To identify the biaxial strain in the (001) plane giving a mean nearest-neighbour distance of 2.1170 Å (tolerance 0.0010 Å) for Sr3HfTiO7 (I4mm), we performed PBEsol calculations in Quantum ESPRESSO at several settings. Runs are available at -2.4, -1.2, 0, +1.2 and +2.4 % and at no other settings.

The first run, at 0 %, gives 2.1212 Å. Given that stretching a crystal usually moves its atoms apart, and that the value found so far is too high, the search continues at −1.2 %. The result there is 2.1168 Å. With the target of 2.1170 Å now matched within the tolerance, the search ends after two runs.